Finding the right number of layers for a chosen band gap in CdCl2 (R-3m)

At which number of layers does the band gap of CdCl2 (R-3m) reach 3.56 eV, within 0.02 eV? Calculations with PBEsol in FLEUR MaX-R8.1 can answer this. A separate method, PBE+D3(BJ), was used earlier to relax the crystal structures. Runs were possible at a fixed set of settings only. These were 1, 2, 3 and 4 layers.

The search begins at 4 layers, with a result of 3.49 eV.

The search began at an extreme setting. The result came out too low. Only settings on one side can raise it, so 3 layers is next. The new value is 3.56 eV. The value is within the tolerance. No further runs are needed.